Searching among crystals that contain silicon for a given minimum direct gap

The target is a minimum direct gap of 2.2 eV, within 0.2 eV, among 12 crystals that contain silicon. Each candidate is calculated separately with PBEsol in VASP. Earlier calculations supply the following values of mean nearest-neighbour distance:

```json
[
  {"candidate": "Ge2SiN4", "structure": "Imma", "mean nearest-neighbour distance (Å)": 1.8948},
  {"candidate": "TiSi2O6", "structure": "P-3m1", "mean nearest-neighbour distance (Å)": 1.8321},
  {"candidate": "HfSi3C4", "structure": "R3m", "mean nearest-neighbour distance (Å)": 1.9197},
  {"candidate": "Si2GeC", "structure": "I-42d", "mean nearest-neighbour distance (Å)": 2.0436},
  {"candidate": "V4Co4SiGe3", "structure": "P-43m", "mean nearest-neighbour distance (Å)": 2.3396},
  {"candidate": "TiSi2GeO8", "structure": "P3", "mean nearest-neighbour distance (Å)": 1.6467},
  {"candidate": "CdAg2SiTe4", "structure": "I-4", "mean nearest-neighbour distance (Å)": 2.6281},
  {"candidate": "SrSi6N8", "structure": "Imm2", "mean nearest-neighbour distance (Å)": 1.7805},
  {"candidate": "CdCu2SiTe4", "structure": "Ama2", "mean nearest-neighbour distance (Å)": 2.5845},
  {"candidate": "BaSr3Si4N8", "structure": "Cm", "mean nearest-neighbour distance (Å)": 1.9530},
  {"candidate": "Al2Si2O7", "structure": "C2/c", "mean nearest-neighbour distance (Å)": 1.6506},
  {"candidate": "HfSi2N4", "structure": "P2_1/m", "mean nearest-neighbour distance (Å)": 1.7800}
]
```

For crystals that contain silicon, earlier results link a larger mean nearest-neighbour distance to lower values of minimum direct gap in most cases, which guides the choice of candidate.

The search starts with Si2GeC: 0.4 eV. The value is too low, so Al2Si2O7 is tried next for its smaller mean nearest-neighbour distance of 1.6506 Å. It gives 5.1 eV. The last two results, joined by a straight line, suggest a mean nearest-neighbour distance of about 1.8931 Å. Among the rest, Ge2SiN4 (1.8948 Å) is nearest. It gives 2.3 eV. Being close enough to 2.2 eV, this crystal ends the search.